Selecting one of the films that contain scandium by its ionisation energy

r2SCAN calculations in VASP 6.6.1 are run on 12 films that contain scandium, one at a time, until one shows an ionisation energy of 3.73 eV within 0.08 eV. From earlier calculations, the candidates have the following band gaps:

| candidate | crystal structure | film | band gap (eV) |
|---|---|---|---|
| Sc2InN3(010) | Immm | 4.6 Å | 1.878 |
| YSc2AlInN5(010) | Imm2 | 6.9 Å | 1.329 |
| Sc3AlN4(010) | C2/m | 7.7 Å | 0.928 |
| Sc2Ge2Te4Se(010) | Cm | 11.5 Å | 1.344 |
| Sc2AlN3(001) | I4/mmm | 19.6 Å | 0.527 |
| YScN2(010) | C2/m | 9.9 Å | 1.033 |
| LiScO2(001) | P4_12_12 | 4.9 Å | 3.699 |
| Sc4AlN5(010) | Immm | 8.9 Å | 0.761 |
| MgScGa(110) | half-Heusler | 9.0 Å | 0.280 |
| Sc2O3(0001) | P-3m1 | 5.5 Å | 4.453 |
| Sc2Ga3N5(110) | – | 8 Å, Sc at the surface | 0.859 |
| LuScAlN3(010) | Imm2 | 6.8 Å | 1.096 |

Among films that contain scandium, a larger band gap has mostly gone with a higher ionisation energy in earlier results, and the search uses this. We begin with YScN2(010). Its ionisation energy comes out as 3.23 eV. To raise the value, the next choice has a larger band gap: Sc2Ge2Te4Se(010), with 1.344 eV, giving 5.12 eV. Drawing a straight line through the last two points gives a band gap of about 1.115 eV for the target. LuScAlN3(010), with 1.096 eV, is the nearest remaining candidate and gives 3.72 eV. With this result, the crystal fits the target of 3.73 eV, and no further candidates are needed. The search took three runs.